We looked for a crystal with a volume per atom of 9.897 Å³, give or take 0.900 Å³, among 15 crystals of four elements. Candidates were calculated one by one with HSE06 in the unnamed plane-wave code. The candidates and their known values of mean atomic mass are listed below.

| candidate | mean atomic mass (u) |
|---|---|
| MgGaInTe4 (I-4) | 102.7 |
| Ba2TaAsO6 (Fm-3m) | 62.7 |
| ZnGaAsS (R3m) | 60.5 |
| Mg2CdHg2Te5 (C222) | 120.0 |
| Ba2ZnAsN (P2_1/m) | 85.8 |
| CuBC4N4 (P-43m) | 17.8 |
| Ba2RuBO6 (Fm-3m) | 48.3 |
| Mg2ZnC3N6 (C2/m) | 19.5 |
| Ti2NbMoN2 (Imm2) | 52.1 |
| AgCSN (R3m) | 41.5 |
| Cu2ZnSnS4 (I-4) | 54.9 |
| LiIn2AgS4 (I-4) | 59.1 |
| Ca2SiGeO6 (Fm-3m) | 27.7 |
| HfNbV2N4 (P4/mmm) | 53.7 |
| Ni4AgSn2Sb (I4/mmm) | 87.7 |

Earlier results for crystals of four elements show that those with a higher mean atomic mass mostly have a larger volume per atom. This helps decide which candidate to try next. We start with Ni4AgSn2Sb, which gives 17.024 Å³. That is too high, so next comes a crystal with a lower mean atomic mass: Ba2TaAsO6, at 62.7 u. It gives 14.159 Å³. The last two results, joined by a straight line, point to a mean atomic mass near 25.5 u. Of the remaining crystals, Ca2SiGeO6 fits best (27.7 u). Its result is 9.707 Å³. That matches the target of 9.897 Å³, so the search ends here.